## Strain along [010] under uniaxial stress as a handle on the volume per atom of TaNbP2 (Imm2)

What we want is the strain along [010] under uniaxial stress at which TaNbP2 (Imm2) has a volume per atom of 15.544 Å³, give or take 0.005 Å³. To find it, we run PBEsol calculations in CP2K. Before guessing, remember that the setting can only be -1, -0.5, 0, +0.5 and +1 %, because those are the runs we are able to do.

The first run, at 0 %, gives 15.597 Å³. So far the result is too high. We know that stretching a crystal usually gives it more volume. That points us to -0.5 %, which comes out at 15.569 Å³. If the change were linear, the target would be at about -0.95 %. Nearest to that is -1 %, and the run there gives 15.543 Å³. So we are within the tolerance of the target and can stop here.